A wanted shear modulus among crystals of space group C2/m that contain silicon

The question is which of 16 crystals of space group C2/m that contain silicon comes within 3 GPa of a shear modulus of 54 GPa. Calculations with SevenNet-0 in SevenNet check one candidate at a time. The formation energy of each candidate is known from earlier calculations and appears below.

<table>
<tr><th>candidate</th><th>formation energy (eV/atom)</th></tr>
<tr><td>WMoSi4</td><td>−0.493</td></tr>
<tr><td>W2Si3Ge</td><td>−0.297</td></tr>
<tr><td>Si2GePbO8</td><td>−1.803</td></tr>
<tr><td>LaTiFe4Si4</td><td>−0.581</td></tr>
<tr><td>LaTaFe4Si4</td><td>−0.535</td></tr>
<tr><td>ZrSi2GeO8</td><td>−2.441</td></tr>
<tr><td>SiO2</td><td>−2.586</td></tr>
<tr><td>Ba2SiN2Cl2</td><td>−1.400</td></tr>
<tr><td>Mg2Zn2SiSnO8</td><td>−2.070</td></tr>
<tr><td>Hf6SiSnO16</td><td>−3.151</td></tr>
<tr><td>Si6GeSnO16</td><td>−2.329</td></tr>
<tr><td>LuScSi2O7</td><td>−3.262</td></tr>
<tr><td>ZrHfSi4</td><td>−0.619</td></tr>
<tr><td>TaVSi4</td><td>−0.385</td></tr>
<tr><td>Hf2SiGeO8</td><td>−2.759</td></tr>
<tr><td>W2MoSi6</td><td>−0.466</td></tr>
</table>

The choice follows a trend seen in earlier results for crystals of space group C2/m that contain silicon. Those with a higher formation energy mostly have a lower shear modulus.

1. The search begins with Hf2SiGeO8, whose shear modulus is 114 GPa.
2. The value is too high. Next comes Ba2SiN2Cl2, with a higher formation energy of −1.400 eV/atom, and it gives 10 GPa.
3. A linear estimate points to a formation energy of roughly −1.975 eV/atom. The closest remaining candidate is Mg2Zn2SiSnO8, with −2.070 eV/atom. It yields 55 GPa.

The result matches the target of 54 GPa within the tolerance. This is the crystal the search looks for.